Finding the biaxial strain in the (0001) plane at which GaBPN (P-6m2) reaches a target mean nearest-neighbour distance

The question addressed is which biaxial strain in the (0001) plane gives GaBPN (P-6m2) a mean nearest-neighbour distance of 1.8599 Å to within 0.0020 Å. The answer comes from a series of PET-OMat-S+D3(BJ) calculations in UPET 0.3.1. No runs can be made between the listed settings, which are -1, -0.5, 0, +0.5 and +1 %.

The first run, at +1 %, gives 1.8648 Å.

It is known that stretching a crystal usually moves its atoms apart. With the value so far too high, the workflow continues on the side this indicates and calculates 0 %, which yields 1.8464 Å.

The linear estimate from the last two runs is about +0.73 %. Taking the nearest available setting, +0.5 %, the calculation gives 1.8556 Å.

Between +0.5 % and +1 %, two neighbouring settings, the result crosses the target of 1.8599 Å, although neither run lands within the tolerance. The workflow reports +0.5 % as the closest, with 1.8556 Å, and notes that interpolating linearly between the two results gives about +0.73 %.